Target: a strain normal to the plane of 2.63 % for YSc4InN6 (Amm2), to within 0.30 %. Variable: biaxial strain in the (001) plane. Calculations: PBEsol, GPAW 26.7.0. Calculations are available only at -2.4, -1.2, +1.2 and +2.4 %.

The search begins at -1.2 % with a result of 1.41 %. The result is too low. The next setting, -2.4 %, was taken on the side indicated by the fact that a crystal that is stretched in a plane usually gets thinner across it. It gave 2.83 %. The deviation from the target 2.63 % is within the tolerance, so the search stops here. The setting for exactly 2.63 %, interpolated from the runs, is about -2.23 %.